PBEsol calculations in GPAW 26.7.0 locate the thickness of a film with (11-20) faces that gives VAl (WC type) a mean nearest-neighbour distance of 2.551 Å, within 0.003 Å. The available runs cover 4.1, 5.5, 6.8 and 8.2 Å and no settings in between.

We start at 4.1 Å and obtain 2.484 Å. The first run takes the outermost setting and undershoots the target. With settings available on one side only, 6.8 Å comes next and produces 2.530 Å. The last step goes the right way but not far enough, so the next run moves on to 8.2 Å. It gives 2.552 Å. This lies within the tolerance around the target of 2.551 Å, so the search stops after three runs.